Target: a strain normal to the plane of 1.779 % ± 0.200 % for BaSrTi2O6 (Fm-3m). Runs with PBEsol in VASP vary the biaxial strain in the (001) plane until the target is met. Runs are possible only at -2.4, -1.2, +1.2 and +2.4 %.

The first try uses +2.4 % and yields -1.430 %.
The current result is too low. It is known that a crystal that is stretched in a plane usually gets thinner across it. This points to +1.2 %, which gives -0.744 %.
A straight line through the last two runs reaches the target near -3.2 %. The nearest available setting is -2.4 %, which gives 1.664 %.
That is within the tolerance. The search ends after three runs.